Setting the uniaxial stress of Hf3NbFe8 (P3m1) by varying the strain along [0001] under uniaxial stress

We search for the strain along [0001] under uniaxial stress that sets the uniaxial stress of Hf3NbFe8 (P3m1) to 3.0 GPa within 0.3 GPa. Each run uses SevenNet-l3i5 in SevenNet. Calculations are available only at -1.6, -0.8, +0.8 and +1.6 %.

Our first run uses +0.8 % and returns 1.5 GPa.

The current result is too low. It is known that more stretching needs more tensile stress. This points to +1.6 %, which yields 2.9 GPa.

The search is complete after two runs, as this result lies within the tolerance.